# Al2SbAs (P3m1): choosing the share of As replaced by P to obtain a given volume per atom

For Al2SbAs (P3m1), the aim is a volume per atom of 25.909 Å³, within 0.070 Å³, and the quantity to be varied is the share of As replaced by P. The calculations were carried out at the MACE-MPA-0 level in MACE. Calculations are, however, available only at 0, 33.3, 66.7 and 100 %, so the answer must be drawn from these settings alone.

A first calculation at 100 % produces 24.891 Å³.

33.3 % is taken next, because the first run, made at the outermost setting, returned a value that was too low and so left only one direction open. The value at 33.3 % is 25.864 Å³. As this is within the tolerance of the target, the search is complete, having required two runs in all.